At which biaxial strain in the (0001) plane does the in-plane stress of ZnS (P6_3mc) reach 1.7 GPa, within 0.2 GPa? This is answered by calculations with PBEsol in VASP. Calculations are available only at the following settings: -1.6, -0.8, +0.8 and +1.6 %.

A first calculation at +0.8 % returns 1.2 GPa. The present result is too low, and more stretching needs more tensile stress. This points to +1.6 % as the next setting. There the value comes out at 2.4 GPa. No available setting meets the target. The neighbouring settings +0.8 % and +1.6 % give results on either side of 1.7 GPa, yet both fall outside the tolerance. Of the two, +0.8 % comes closest at 1.2 GPa, and linear interpolation places the target at about +1.13 %.